Using PBE+D3 in CP2K, candidates from 11 crystals that contain gallium are calculated in turn to find a formation energy of -2.134 eV/atom, within 0.080 eV/atom. Earlier calculations give the volume per atom of every candidate:

```
candidate	volume per atom (Å³)
GaAlN2 (P4/mmm)	9.0
GaIn2Sb3 (P3m1)	33.9
Al3GaSb2As2 (Pm)	26.4
AlGaIn2O6 (R3)	11.2
AlGa6InAs6P2 (Cm)	23.4
LuGa3O6 (Cm)	12.0
Ga2Au (antifluorite)	19.0
NaGaH4O4 (P2/m)	9.2
GaAlSb2 (R3m)	29.8
Al2GaAs2P (Cm)	22.3
GaInSe2 (P-6m2)	27.7
```

In crystals that contain gallium, volume per atom is a useful guide, since earlier results mostly pair a larger volume per atom with a higher formation energy.

A first calculation for GaIn2Sb3 gives -0.140 eV/atom. The value lies above the target. A smaller volume per atom is called for, and LuGa3O6, at 12.0 Å³, gives -2.265 eV/atom. Since the value is too low, Ga2Au is tried next for its larger volume per atom of 19.0 Å³. It gives -0.247 eV/atom. Target -2.134 eV/atom not reached. The rule behind the search and the results to date point to a volume per atom between 12.0 Å³ and 19.0 Å³. No untried candidate lies there. The closest result came from LuGa3O6, with -2.265 eV/atom.